Calculations with PBEsol in Quantum ESPRESSO are used to answer one question: at which pressure does CaSe (rock salt) reach a bulk modulus of 60.43 GPa, within 0.80 GPa? Runs can only be made at 0, 1, 2 and 4 GPa.

The first run, at 0 GPa, gives 52.29 GPa. The opening run, at one extreme of the settings, fell short of the target. Because of this, only settings on one side are left. We try 1 GPa next and obtain 56.33 GPa.

A straight line through the last two runs reaches the target at about 2.0 GPa. The nearest available setting is 2 GPa, which gives 60.39 GPa. We are now within the tolerance, and the search is complete.